Which of 9 crystals of space group Imm2 has a band gap of 3.871 eV, within 0.200 eV? The band gap is calculated for one candidate at a time with TPSS in VASP. Relaxation of the crystal structures had been carried out earlier, with PBE.

For all candidates, the mean atomic mass is known in advance, as given in the following table.

| candidate | mean atomic mass (u) |
|---|---|
| LaLuAl2O6 | 46.4 |
| YNbO4 | 41.0 |
| Al2Ga2InAs5 | 68.3 |
| BaSrRu2O6 | 52.3 |
| CsRbSnBrCl5 | 66.0 |
| Al2Ga2InSb5 | 91.7 |
| W3Si5Ge | 85.0 |
| Al2Ga2InP5 | 46.3 |
| BaRu2PbO6 | 64.3 |

For crystals of space group Imm2, earlier results indicate that the band gap is mostly smaller when the mean atomic mass is higher. The search makes use of this.

The first candidate is Al2Ga2InSb5, with a band gap of 0.288 eV. With the result below the target, we continue with BaSrRu2O6, whose mean atomic mass is lower at 52.3 u. It gives 0.000 eV. With BaSrRu2O6, the value moves away from the target rather than toward it, showing that the mean atomic mass is not the only factor. The search goes on. With the result below the target, we continue with Al2Ga2InP5, whose mean atomic mass is lower at 46.3 u. It gives 1.452 eV. Since the result is too low, the next candidate should have a lower mean atomic mass. We choose YNbO4, with 41.0 u, and obtain 3.920 eV. This value agrees with the target of 3.871 eV within the tolerance, so this crystal is the one looked for.